This section determines the strain along [0001] under uniaxial stress at which GeC (R-3m) has a mean nearest-neighbour distance of 1.7730 Å, to within 0.0007 Å, using PBEsol calculations in Quantum ESPRESSO 7.5. I could run the calculations only at the following settings: -1.2, 0, +1.2 and +2.4 %.

A first run at +1.2 % resulted in 1.7819 Å.

The last result was too high, and because stretching a crystal usually moves its atoms apart, the following run used 0 %. It returned 1.7773 Å.

According to a linear estimate, the target lies at about -1.1 %. The run at -1.2 %, as close to this as the settings allow, gave 1.7727 Å.

This is within the tolerance, so the search ended there after three runs.